The question is at which strain along [001] under uniaxial stress the uniaxial stress of PdPtSi2 (Pmc2_1) equals −2.05 GPa, to within 0.40 GPa. It is answered by r2SCAN calculations carried out in GPAW. Runs are available only at the following settings: -2, -1, +1 and +2 %.

Run 1, at +2 %: 3.60 GPa.

The current result is too high. It is known that more stretching needs more tensile stress. Accordingly, +1 % is chosen next. Result: 2.03 GPa.

Assuming a linear dependence between the last two runs gives −1.6 %. The closest setting available, −2 %, yields −4.40 GPa.

From a linear estimate the target lies at about −0.9 %. At −1 %, the nearest available setting, the value is −2.15 GPa.

The result agrees with the target of −2.05 GPa within the tolerance. The search is complete after four runs.